Crystals that contain oxygen: locating a crystal with a chosen band gap

This search covers 12 crystals that contain oxygen. We seek a band gap of 2.070 eV within 0.090 eV. Each candidate is calculated in turn with PBE in CP2K 2026.2. The crystal structures were relaxed with r2SCAN beforehand. For each candidate, the known mean atomic mass is given below.

| candidate | mean atomic mass (u) |
|---|---|
| Sr2MgWO6 (Fm-3m) | 47.94 |
| ZrHfSi2O8 (P2) | 37.82 |
| SiO2 (I-42d) | 20.03 |
| CaCdC2O6 (P2_1/c) | 27.25 |
| WSnO5 (I4mm) | 54.65 |
| TaPb2BiO6 (C2/m) | 90.03 |
| Ba2YTaO6 (Fm-3m) | 64.05 |
| Mg3ZnO4 (Pmmm) | 25.29 |
| ScAl2InO6 (R3) | 30.97 |
| Nb2Pb4O9 (P-3m1) | 77.24 |
| Ba2PbO4 (Pbam) | 77.98 |
| K3Ta2NbB2O12 (Amm2) | 39.29 |

The choice follows a trend from earlier results for crystals that contain oxygen: where the mean atomic mass is higher, the band gap is mostly smaller.

First, K3Ta2NbB2O12: the band gap is 2.414 eV. This is too high, so a crystal with a higher mean atomic mass is next: WSnO5, with 54.65 u. It gives 2.079 eV. This is the crystal sought. In total, two runs were made.